Which of 11 films that contain tungsten has a density of states near the Fermi level of 0.392 states/eV per atom, to within 0.020 states/eV per atom? The density of states near the Fermi level is calculated for one candidate at a time, with PBEsol in Quantum ESPRESSO. The table below lists the mean nearest-neighbour distance of every candidate, taken from earlier calculations.

| candidate | crystal structure | film | mean nearest-neighbour distance (Å) |
|---|---|---|---|
| Nb2W3(010) | Fmmm | 6.8 Å | 2.722 |
| Nb2WMo(010) | Cmmm | 6.8 Å | 2.718 |
| TaW2(001) | Fmmm | 20.2 Å | 2.719 |
| TaWN2(100) | Pmn2_1 | 7.6 Å | 1.973 |
| Ta2W2CN3(100) | Imm2 | 7.3 Å | 2.112 |
| W2MoN3(11-20) | P-6m2 | 7.1 Å | 2.100 |
| ReW2Mo4(0001) | – | 13 Å, Re at the surface | 2.603 |
| Ta2WN3(10-10) | P-62m | 8.9 Å | 2.013 |
| WSiGe(100) | I4mm | 8.1 Å | 2.577 |
| WP(100) | Pnma | 5.7 Å | 2.424 |
| WMo2(010) | Fmmm | 8.9 Å | 2.656 |

Previous work on films that contain tungsten shows that a larger mean nearest-neighbour distance mostly comes with a higher density of states near the Fermi level, which gives us a sensible order in which to try the candidates. First, Ta2WN3(10-10) is calculated, giving a density of states near the Fermi level of 0.441 states/eV per atom. The result is above the target, so we move to a crystal with a smaller mean nearest-neighbour distance. We choose TaWN2(100) (1.973 Å), which gives 0.399 states/eV per atom. The target of 0.392 states/eV per atom is met within the tolerance, so this is the crystal we wanted.